Here the task was to find, among 9 crystals that contain gallium, a crystal with a band gap of 1.473 eV (tolerance 0.100 eV). We worked through them one by one with RPBE calculations in SIESTA. We did not relax the structures in these runs. That had been done beforehand with PBEsol. What we knew going in was the mean atomic mass of each candidate, shown below.

```json
[
  {"candidate": "Al2GaN3 (Cmc2_1)", "mean atomic mass (u)": 27.62},
  {"candidate": "GaAlN2 (P3m1)", "mean atomic mass (u)": 31.18},
  {"candidate": "Ga2CdTe4 (I-4)", "mean atomic mass (u)": 108.89},
  {"candidate": "Ga2CdO4 (spinel)", "mean atomic mass (u)": 45.12},
  {"candidate": "AlGa2In2As5 (R3m)", "mean atomic mass (u)": 77.07},
  {"candidate": "GaTlTe2 (R-3m)", "mean atomic mass (u)": 132.33},
  {"candidate": "Al2Ga5As6P (R3m)", "mean atomic mass (u)": 63.08},
  {"candidate": "Ti2GaTlS6 (Pmm2)", "mean atomic mass (u)": 56.22},
  {"candidate": "Li2AlGa2As (P3m1)", "mean atomic mass (u)": 42.54}
]
```

Earlier results for crystals that contain gallium showed that those with a higher mean atomic mass mostly had a smaller band gap. We used that to guide the choice.

We started with Ti2GaTlS6, which gave 0.204 eV.

Since the result was below the target, we moved to a lower mean atomic mass and took Al2GaN3 (27.62 u), which gave 3.623 eV.

A straight line through the last two results put the target at a mean atomic mass of about 45.60 u. Of the crystals left, Ga2CdO4 came nearest, with 45.12 u, and it gave 1.927 eV.

The search came up empty. What we had computed, together with the rule behind the search, put the wanted mean atomic mass between 45.12 u and 56.22 u. When we went through the candidates not yet tried, none of them had a mean atomic mass in that interval. Our closest result was 1.927 eV, for Ga2CdO4.